### Screening of crystals that contain aluminium for a specified formation energy

We require a crystal, from 12 crystals that contain aluminium, whose formation energy is -2.8178 eV/atom (tolerance 0.1000 eV/atom). Each candidate is calculated in turn with Quantum ESPRESSO at the PBE level. Previous calculations provide the volume per atom for each candidate, as follows.

\begin{tabular}{lr}
\hline
candidate & volume per atom (Å³) \\
\hline
Al3Cu3Ir2 (P-6m2) & 14.774 \\
Zr2HfAl (Heusler) & 20.877 \\
AlGaNi2 (P4/mmm) & 12.259 \\
YAlN2 (R-3m) & 11.600 \\
Al4NiCu2Pt (Pmm2) & 13.412 \\
Al2GaAs2P (Imm2) & 22.650 \\
YSc2AlN4 (C2/m) & 11.696 \\
Al4P3N (P-43m) & 17.712 \\
TaAlO4 (I4\_1/a) & 9.842 \\
TaAlO4 (Pc) & 10.020 \\
Al12Ag3Au (Im-3m) & 16.846 \\
Al3Ga2In3N8 (P3m1) & 12.862 \\
\hline
\end{tabular}

Past results for crystals that contain aluminium suggest that a larger volume per atom mostly means a higher formation energy, and this is used to guide the search.

The first candidate is Al3Ga2In3N8, with a formation energy of -0.5040 eV/atom. The value exceeds the target. We therefore moved to TaAlO4 (I4_1/a), whose volume per atom is smaller at 9.842 Å³, and obtained -2.8446 eV/atom. The result lies within tolerance of the target of -2.8178 eV/atom, so the search closes with this crystal.